# Selecting from point defects in crystals that contain sulfur by maximum gap near the Fermi level

There are 9 point defects in crystals that contain sulfur to choose from. We want a maximum gap near the Fermi level of 0.787 eV, with a tolerance of 0.040 eV. SIESTA computes one candidate at a time with PBEsol+D3.

The table gives the change in volume per atom for each candidate. These values come from earlier calculations.

\begin{tabular}{lrrr}
\hline
candidate & crystal structure & defect & change in volume (\%) \\
\hline
Mg3Se2S & P-3m1 & 8.33\% Al & -0.2 \\
AgBS2 & I-42d & 12.5\% Pb & 2.1 \\
MgCdSeS & R3m & 25\% Br & 3.9 \\
ZnS & R3m & Cl-doped, cell of 24 atoms & 2.2 \\
GaIn3Se2S2 & Pm & 12.5\% Br & 0.5 \\
Zn3Cd5Se4S4 & Cm & 10\% Ga & 0.0 \\
MgHgS2 & P3m1 & 25\% Ga & -1.2 \\
ZnCd3Se2S2 & R3m & 12.5\% Cl & 1.8 \\
Zn2Hg2SeS3 & P3m1 & Sb-doped, cell of 32 atoms & 0.0 \\
\hline
\end{tabular}

The choice rests on earlier results for point defects in crystals that contain sulfur. There, a larger change in volume per atom mostly comes with a larger maximum gap near the Fermi level.

First candidate: MgCdSeS with 25% Br, with a maximum gap near the Fermi level of 1.567 eV.

This is too high. So a crystal with a smaller change in volume per atom comes next. That is ZnCd3Se2S2 with 12.5% Cl, with a change in volume per atom of 1.8 %. It gives 0.762 eV.

The result meets 0.787 eV. So this crystal is the answer.